Screening crystals that contain carbon for a target minimum direct gap

The task is to find a crystal with a minimum direct gap of 1.0 eV among 10 crystals that contain carbon. A result within 0.2 eV counts. We run r2SCAN in VASP, one candidate at a time. Earlier calculations give the mean nearest-neighbour distance of each candidate. They are listed below.

| candidate | mean nearest-neighbour distance (Å) |
|---|---|
| KAsCO (R3m) | 1.753 |
| Al2TeC (I-42d) | 2.175 |
| Li2CO3 (P6_3/mcm) | 1.570 |
| MgB2C2 (P-3m1) | 1.785 |
| GePbC2 (P-4m2) | 2.081 |
| Ti3SiC4 (P-43m) | 1.964 |
| CuCNO (P6_3mc) | 1.350 |
| CaH2CClO3 (C2/m) | 1.414 |
| PbP2H5CI3 (Amm2) | 1.894 |
| Li2MgC2O6 (R-3) | 1.485 |

We can use a trend seen in crystals that contain carbon. Those with a larger mean nearest-neighbour distance mostly have a smaller minimum direct gap.

First up: CuCNO. We get a minimum direct gap of 1.7 eV.

Since the value exceeds the target, the next candidate should have a larger mean nearest-neighbour distance. This is CaH2CClO3, at 1.414 Å, which yields 4.1 eV.

This is a setback. CaH2CClO3 took us away from the target, against the rule of thumb. The mean nearest-neighbour distance alone does not decide the result. We go on. Since the value exceeds the target, the next candidate should have a larger mean nearest-neighbour distance. This is PbP2H5CI3, at 1.894 Å, which yields 1.6 eV.

Draw a straight line through the last two results. It puts the target at a mean nearest-neighbour distance of about 2.009 Å. Of the candidates left, Ti3SiC4 comes nearest, at 1.964 Å. It gives 1.0 eV.

So this is the crystal that matches the target of 1.0 eV. The search ends.